The task: find, among 13 crystals that contain boron, a crystal whose effective hole mass comes within 0.05 mₑ of 0.29 mₑ. VASP 6.6.1 computes one candidate after the other with LAK. The atomic positions and cell shapes are relaxed beforehand with r2SCAN. The following table collects the minimum direct gap of each candidate, as known from earlier calculations.

```
candidate	minimum direct gap (eV)
ScGaBN3 (P-3m1)	1.08
AlGa2BSb4 (Cm)	0.44
Al2InBP4 (Cm)	1.03
Ga2InBN4 (P3m1)	1.53
AlGaB2N4 (R3m)	4.43
NaCdBO3 (C2/c)	2.82
Y2Al3B3N8 (Pm)	2.02
AlIn2BN4 (I-4)	2.14
AlGa2BP4 (Cm)	1.69
Al2B3P2N3 (Cm)	2.18
NaZnBO3 (C2/c)	3.91
AlBAs2 (I2_12_12_1)	1.56
B4PN3 (Cm)	1.64
```

In earlier results for crystals that contain boron, candidates whose minimum direct gap is larger mostly have an effective hole mass that is larger. This guides which one the search tries.

The search starts with Al2B3P2N3. Its effective hole mass is 0.44 mₑ.

That is too high, so we pick a crystal with a smaller minimum direct gap: AlGa2BP4, with 1.69 eV. It gives 0.29 mₑ.

This crystal fits the target, and the search finishes after two runs.